The aim was a minimum direct gap of 6.39 eV for K3SiF7 (P4/mbm), to within 0.01 eV, by adjusting the biaxial strain in the (001) plane. The calculations used vdW-DF-C09 in SIESTA 5.4.2. The geometries used here come from an earlier relaxation with r2SCAN. Runs are possible at -2.25, -1.5, -0.75 and 0 % and at no other settings.

At 0 %, the calculation gives 6.29 eV. Since the starting point was an extreme setting and the result was too low, the search can only move in one direction. The next candidate is -1.5 %, and it yields 6.37 eV. Since the previous step helped but did not suffice, -2.25 % was tried next and gave 6.42 eV. Neither -2.25 % nor -1.5 % gives a result within the tolerance, although the target of 6.39 eV lies between their results and the two are neighbouring settings. The search therefore ends with no match. The better of the two is -1.5 %, at 6.37 eV, and a straight line between the results would meet the target near -1.80 %.